Finding the biaxial strain in the (0001) plane that gives TiTe2 (CdI2 type) a desired maximum zone-centre phonon frequency without LO shift

The aim here is to find the biaxial strain in the (0001) plane at which TiTe2 (CdI2 type) has a maximum zone-centre phonon frequency without LO shift of 276.94 cm⁻¹ to within 0.70 cm⁻¹. We address this with PBE+D3(BJ) in the unnamed plane-wave code. Runs are available at 0, +1, +2 and +3 % and at no other settings.

Our first calculation was done at +2 %. It yields 272.71 cm⁻¹. Since the result is too low and one run alone does not show the direction, a second run followed at 0 %. It yields 282.35 cm⁻¹.

From a straight line through the last pair of results, the target should be reached near +1.1 %. The nearest setting available to us is +1 %, and it yields 277.32 cm⁻¹. The result falls within the tolerance, so this setting is the one we keep.